**Reaching a set mean nearest-neighbour distance in TiVO4 (Pmmm) by changing the biaxial strain in the (001) plane**

The question is at which biaxial strain in the (001) plane the mean nearest-neighbour distance of TiVO4 (Pmmm) reaches 1.9466 Å, within 0.0008 Å. We answer it with CHGNet 0.3.0 calculations in the chgnet package. Only -1.5, -1, -0.5 and 0 % are possible settings for a run here.

Starting from −0.5 %, we obtain 1.9585 Å. So far the result is too high. The physics helps here: stretching a crystal usually moves its atoms apart. Following that, we run −1 % and obtain 1.9529 Å. Fit a straight line to the last two results and the target lands at roughly −1.56 %. At −1.5 %, the nearest setting, we get 1.9467 Å. The result matches 1.9466 Å within the tolerance, which ends the search after three runs.

For reference, the table collects all runs from above in the order they were carried out.

```
strain (%)  mean nearest-neighbour distance (Å)
−0.5                                     1.9585
−1                                       1.9529
−1.5                                     1.9467
```